The question was at which biaxial strain in the (0001) plane the density of WMoSe2S2 (P-6m2) would reach 7.349 g/cm³, within 0.020 g/cm³, and we answered it with PET-OMat-S+D3(BJ) calculations in UPET. Only the settings 0, +1, +2 and +3 % are admissible for the calculations.

We started at 0 % and got 7.457 g/cm³. At this point the value was too high. We knew that stretching a crystal usually lowers its density, so we moved to +2 %, which gave 7.239 g/cm³.

From the last two runs, a linear estimate gave about +1.0 %. We could not run exactly there, so we took +1 % and got 7.346 g/cm³. With 7.346 g/cm³ at +1 %, the target was met. That took three runs in total.

For reference, this is every run we made, listed in the order we made them.

| strain (%) | density (g/cm³) |
|---|---|
| 0 | 7.457 |
| 2 | 7.239 |
| 1 | 7.346 |